### Setting the linear thermal expansion coefficient at 300 K of GaAs (zinc blende) by varying the pressure

At which pressure does the linear thermal expansion coefficient at 300 K of GaAs (zinc blende) reach 3.8 ×10⁻⁶/K, within 0.2 ×10⁻⁶/K? Calculations with PBEsol in VASP answer this. Runs can only be done at 0, 2, 4 and 8 GPa. Nothing in between is available.

A first run at 8 GPa gives a value of 2.5 ×10⁻⁶/K.

Run 1 was at an end of the available range. The value was too low. The search continues on the one remaining side. Setting 2 GPa gives 4.9 ×10⁻⁶/K.

The linear estimate from the last two runs puts the target near 4.8 GPa. We run at 4 GPa, the closest setting, and obtain 3.9 ×10⁻⁶/K.

That is close enough to the target of 3.8 ×10⁻⁶/K, so the search stops here after three runs.

Below, the runs discussed above are listed in the sequence in which they were performed.

```
pressure (GPa)  linear thermal expansion at 300 K (×10⁻⁶/K)
8                                                       2.5
2                                                       4.9
4                                                       3.9
```